# Biaxial strain in the (100) plane required for a target density in TiTaSi4 (P2_1/m)

At which biaxial strain in the (100) plane does the density of TiTaSi4 (P2_1/m) come to 6.441 g/cm³, within 0.007 g/cm³? Calculations with r2SCAN in VASP answer this. The available settings are limited to -0.5, 0, +0.5 and +1 %, and no runs are possible between or beyond them.

At 0 %, the first calculation gives 6.492 g/cm³.
The value so far is too high. Since stretching a crystal usually lowers its density, the next run moves to +0.5 %, which gives 6.462 g/cm³.
The straight line through the last two points crosses the target at about +0.85 %. Running at +1 %, the closest available setting, gives 6.429 g/cm³.
The search ends without a setting inside the tolerance. Settings +0.5 % and +1 % are neighbours, and their results bracket 6.441 g/cm³ without either falling within range. Of the two, +1 % comes closest with 6.429 g/cm³. Interpolating linearly between them puts the target at about +0.82 %.